Among 8 crystals that contain lithium, one is sought whose formation energy lies within 0.0400 eV/atom of -0.1923 eV/atom. Candidates are calculated one after the other, using r2SCAN in VASP 6.6.1.

For each candidate, the mean nearest-neighbour distance is known from earlier calculations. The values follow.

```json
[
  {"candidate": "CsLiMoS4", "structure": "F-43m", "mean nearest-neighbour distance (Å)": 2.505},
  {"candidate": "LiGaSe2", "structure": "I-42d", "mean nearest-neighbour distance (Å)": 2.448},
  {"candidate": "Li3InMo2As2O14", "structure": "P-1", "mean nearest-neighbour distance (Å)": 1.786},
  {"candidate": "NaLiB2C2", "structure": "P-6m2", "mean nearest-neighbour distance (Å)": 1.899},
  {"candidate": "LiZr", "structure": "P4/nmm", "mean nearest-neighbour distance (Å)": 2.994},
  {"candidate": "Li2Se3C", "structure": "P6_3/mcm", "mean nearest-neighbour distance (Å)": 2.163},
  {"candidate": "LiGaAg2", "structure": "Heusler", "mean nearest-neighbour distance (Å)": 2.727},
  {"candidate": "Li2AlGaSe4", "structure": "I-4", "mean nearest-neighbour distance (Å)": 2.434}
]
```

Within crystals that contain lithium, the formation energy is mostly higher where the mean nearest-neighbour distance is larger. Earlier results show this trend. It guides which candidate comes next.

First candidate: Li3InMo2As2O14, with a formation energy of -1.9684 eV/atom.

The result is below the target. The next candidate should have a larger mean nearest-neighbour distance. LiZr, at 2.994 Å, gives 0.0909 eV/atom.

Linear estimate from the last two results: mean nearest-neighbour distance of about 2.828 Å. Nearest remaining candidate: LiGaAg2, at 2.727 Å. Result: -0.2046 eV/atom.

The crystal meets the target. No further candidates are needed.